Candidate by candidate, PBE calculations in SIESTA test 11 crystals that contain nitrogen for a density within 0.30 g/cm³ of 4.67 g/cm³.

For each candidate, the table lists the mean atomic mass, which is known beforehand.

| candidate | mean atomic mass (u) |
|---|---|
| RuMoN2 (P6_3/mmc) | 56.26 |
| Zr2Hf2CN3 (Cm) | 74.18 |
| Li2SnN2 (P-3m1) | 32.12 |
| Hf4CN3 (Pm-3m) | 96.00 |
| Al2GaInN4 (P-42m) | 36.82 |
| CrAlMo4N6 (R3) | 45.57 |
| Ga3AsN2 (P3m1) | 52.02 |
| ScAl3N4 (Cm) | 22.74 |
| Hf5TiC2N4 (P-3m1) | 85.03 |
| GaAlN2 (P-4m2) | 31.18 |
| MgCuNF (P3m1) | 30.21 |

Among crystals that contain nitrogen, a higher mean atomic mass mostly goes with a higher density, according to earlier results. The search uses this to pick its next candidate.

ScAl3N4 goes first, with a density of 3.24 g/cm³. Since the value lies below the target, we choose Li2SnN2 for its higher mean atomic mass, 32.12 u. Its result is 5.02 g/cm³. A straight line through the last two results puts the target at a mean atomic mass of about 30.28 u. Of the remaining candidates, MgCuNF comes nearest with 30.21 u, and it gives 3.56 g/cm³. The result falls short. The next candidate, GaAlN2, has a higher mean atomic mass of 31.18 u and yields 4.59 g/cm³. This is the crystal the search is after, found after four runs.